## Screening of crystals of space group Imm2 that contain selenium for a given formation energy

This search looks for a formation energy of -0.455 eV/atom, within 0.020 eV/atom, among 11 crystals of space group Imm2 that contain selenium. Each candidate is calculated in turn with PBEsol in VASP. Previous calculations provide the mean nearest-neighbour distance for all candidates. The table below collects them.

| candidate | mean nearest-neighbour distance (Å) |
|---|---|
| CdHg2TeSe2 | 2.8135 |
| BiP3Te4Se2 | 2.7930 |
| Cd2PbSe3 | 2.6796 |
| BiAs3Te4Se2 | 2.8743 |
| Cd4HgTe3Se2 | 2.7311 |
| Zn2BeSe2S | 2.2930 |
| ZnCd4Te3Se2 | 2.6780 |
| Be2HgTe2Se | 2.4247 |
| BiSb3Te4Se2 | 3.0018 |
| Hg2SnTeSe2 | 2.8557 |
| Zn5Te2Se2S | 2.4615 |

Among crystals of space group Imm2 that contain selenium, those with a larger mean nearest-neighbour distance mostly have a higher formation energy, according to earlier results. The search uses this trend.

1. The first candidate is BiP3Te4Se2. Its formation energy comes out as 0.143 eV/atom.
2. The result is too high. We therefore pick a crystal with a smaller mean nearest-neighbour distance: Zn2BeSe2S, at 2.2930 Å. It gives -0.742 eV/atom.
3. A straight line through the last two results puts the target at a mean nearest-neighbour distance of about 2.4551 Å. Among the remaining candidates, Zn5Te2Se2S comes nearest, at 2.4615 Å. It gives -0.555 eV/atom.
4. The value lies below the target, so we move to a larger mean nearest-neighbour distance. ZnCd4Te3Se2 has 2.6780 Å and gives -0.442 eV/atom.

It matches -0.455 eV/atom within the tolerance. The search ends after four runs.